Target for this search: a net spin moment per atom of 1.53 μB for FeCo2Ni (R3m), within 0.03 μB, set by choosing the share of Co replaced by Pt. The runs are done with revPBE in SIESTA. All structures come from an earlier relaxation with PBE. For now, the runs are limited to the settings 0, 25, 50, 75 and 100 %.

The first run, at 0 %, gives 1.61 μB. Starting from an end setting gave a result that is too high. The search therefore proceeds in the one direction left open, to 25 %, where the result is 1.53 μB. This lies within the tolerance, so the search ends here.